**GaInN2 (P-4m2): reaching a set volume per atom by adjusting strain along [110] under uniaxial stress**

The question for GaInN2 (P-4m2) is at which strain along [110] under uniaxial stress its volume per atom reaches 13.46 Å³, within 0.01 Å³. I am answering it with PBE+D4 calculations in VASP 6.6.1. For this question I am limited to the settings 0, +1, +2 and +3 %, and I cannot place runs between them.

I started at 0 %, which gives 13.43 Å³.

The value so far was too low. Since stretching a crystal usually gives it more volume, I moved to +2 %, on the side this points to, and obtained 13.49 Å³.

From a straight line through the two most recent points, the target should be near +1.0 %. Running at +1 %, the closest available setting, gives 13.46 Å³.

This is within the tolerance, so I stopped the search after three runs.